# Finding the strain along [111] under uniaxial stress that gives BAs (zinc blende) a target phonon-limited electron mobility at 300 K

At what strain along [111] under uniaxial stress does the phonon-limited electron mobility at 300 K of BAs (zinc blende) come to 746.50 cm²/(V s), within 50.00 cm²/(V s)? To find out, we ran PBEsol calculations in Quantum ESPRESSO at several settings. For the mobility, the bands were fitted to HSE06 in VASP, and the electron–phonon couplings come from a GGA in Quantum ESPRESSO. The calculations can only be carried out at 0, +1.5, +3 and +4.5 %, so the answer has to come from among these settings.

The search begins at 0 %, where the value is 1343.16 cm²/(V s). The first run used the setting at the very end of the range, and its result came out too high. That leaves only the settings on one side of it, so the next run used +3 %, which gave 777.74 cm²/(V s). That is close enough to the target of 746.50 cm²/(V s), and no further runs are needed.